For ZrHf2O6 (I4/mmm), the pressure is changed until the volume per atom is 10.32 Å³, within 0.02 Å³. All runs are done with r2SCAN in VASP 6.6.1. Only the values 0, 4, 8 and 12 GPa can be sampled in the calculations.

The search begins at 0 GPa, which gives 10.75 Å³. The value is too high at this point. We moved to 8 GPa, since pressure lowers the volume per atom. The new value is 10.46 Å³.

A linear estimate from the last two runs puts the target near 11.9 GPa. The closest setting is 12 GPa. It gives 10.32 Å³. This meets the target of 10.32 Å³ within the tolerance. The search ends.